The question is which of 11 crystals of three elements has a mean nearest-neighbour distance of 1.9254 Å. A tolerance of 0.0300 Å is allowed. Each candidate is calculated one at a time with vdW-DF-cx in SIESTA 5.4.2.

The table below lists the known mean atomic mass of each candidate.

```json
[
  {"candidate": "ZrTeSe", "structure": "P6_3mc", "mean atomic mass (u)": 99.3},
  {"candidate": "TaCo2Ag", "structure": "P4/mmm", "mean atomic mass (u)": 101.7},
  {"candidate": "Ta2VC3", "structure": "P-6", "mean atomic mass (u)": 74.8},
  {"candidate": "TiVSi2", "structure": "Cmmm", "mean atomic mass (u)": 38.7},
  {"candidate": "Li2InPd", "structure": "F-43m", "mean atomic mass (u)": 58.8},
  {"candidate": "Ta2SeS4", "structure": "C2/m", "mean atomic mass (u)": 81.3},
  {"candidate": "In2PN", "structure": "R3m", "mean atomic mass (u)": 68.7},
  {"candidate": "CuScO2", "structure": "R-3m", "mean atomic mass (u)": 35.1},
  {"candidate": "AlGa2N3", "structure": "I-4m2", "mean atomic mass (u)": 34.7},
  {"candidate": "ZnCdP4", "structure": "F222", "mean atomic mass (u)": 50.3},
  {"candidate": "LiMgSb", "structure": "half-Heusler", "mean atomic mass (u)": 51.0}
]
```

The choice rests on earlier results for crystals of three elements. There, a higher mean atomic mass mostly comes with a larger mean nearest-neighbour distance.

First candidate: Ta2VC3, with a mean nearest-neighbour distance of 2.1059 Å.

The result lies above the target. So we move to a lower mean atomic mass. Li2InPd, with 58.8 u, gives 2.7659 Å.

Li2InPd did not behave as expected. Its value moved away from the target. The mean atomic mass alone does not decide the result. We continue. Since the value exceeded the target, the next candidate was AlGa2N3, with a lower mean atomic mass of 34.7 u. Its result was 1.9326 Å.

This crystal is the one we were looking for. The search ends.